The aim is to find which of 9 crystals that contain lanthanum has a band gap of 1.9 eV, within 0.2 eV. The band gap is calculated for one candidate at a time with PBE in Quantum ESPRESSO. Values of mean nearest-neighbour distance from earlier calculations are available for all candidates and are given below.

```
candidate                  mean nearest-neighbour distance (Å)
LaBiO3 (R3c)                                              2.29
LaSi2 (P4_332)                                            2.64
LaScO3 (cubic perovskite)                                 2.20
LaAl3O6 (R3)                                              1.94
La2Sn (P6_3/mmc)                                          3.34
LaY5O9 (Cm)                                               2.27
LaAlO3 (cubic perovskite)                                 2.07
La2AlBiO6 (R-3)                                           2.09
La2LuAl3O9 (Cmmm)                                         2.02
```

In selecting candidates, use was made of the observation that crystals that contain lanthanum with a larger mean nearest-neighbour distance mostly have a smaller band gap, according to earlier results. The search begins with LaSi2, which gives 0.0 eV. This result is too low, so a crystal with a smaller mean nearest-neighbour distance is taken next: La2AlBiO6, with 2.09 Å. It gives 2.0 eV. This crystal is therefore the one sought.